## Finding the biaxial strain in the plane normal to [001] that gives CrAgO2 (R-3m) the wanted pressure

We're searching for the biaxial strain in the plane normal to [001] that gives CrAgO2 (R-3m) a pressure of -1.9 GPa, plus or minus 0.5 GPa, by running PBEsol in the unnamed code at several settings. Runs exist for -3.86, -2.37, -0.7 and +1.21 %. Those are the only settings we can pick from.

Starting at -2.37 %, the result is 4.6 GPa. The value so far is too high. We know that stretching a crystal lowers the pressure in it, so the next setting should lie on the side that corrects this. That points to +1.21 %, which gives -2.1 GPa. Since this is within the tolerance of the target value, there is no need for another run.